We have 14 crystals of space group P4/mmm that contain oxygen and want one whose mean nearest-neighbour distance is 2.3981 Å, give or take 0.0100 Å. We calculate the mean nearest-neighbour distance for one candidate after another with revTPSS in VASP.

Here is the mean atomic mass for all the candidates, known before we begin:

| candidate | mean atomic mass (u) |
|---|---|
| Ca2ZrTiO6 | 32 |
| SrZrAl2O6 | 33 |
| KLaTi2O6 | 37 |
| LaBi2ClO4 | 82 |
| Sr2TiSnO6 | 44 |
| KLaZr2O6 | 46 |
| Sr2ZrTiO6 | 41 |
| YBi2ClO4 | 76 |
| KLaHf2O6 | 63 |
| HfSn3O6 | 63 |
| Ba2TaAlO6 | 58 |
| Mg2SO | 24 |
| TiSnPb2O6 | 68 |
| SrTi2PbO6 | 49 |

For crystals of space group P4/mmm that contain oxygen, earlier results tell us something useful: when the mean atomic mass is higher, the mean nearest-neighbour distance is mostly larger too. So we let the mean atomic mass steer the search.

First up is KLaZr2O6. It comes out at 2.2312 Å. Too low. We move to a higher mean atomic mass and take TiSnPb2O6, whose mean atomic mass is 68 u. It gives 2.1408 Å. For TiSnPb2O6, the value drifts away from the target, which tells us mean atomic mass is not the only thing that counts. We carry on with the search. Since we're below the target, we try LaBi2ClO4, with its higher mean atomic mass of 82 u. It gives 2.4274 Å. A straight line through the last two results aims at a mean atomic mass near 81 u. So we run YBi2ClO4, whose mean atomic mass of 76 u is the closest left, and get 2.3934 Å. That is the one we want, so we stop the search after four runs.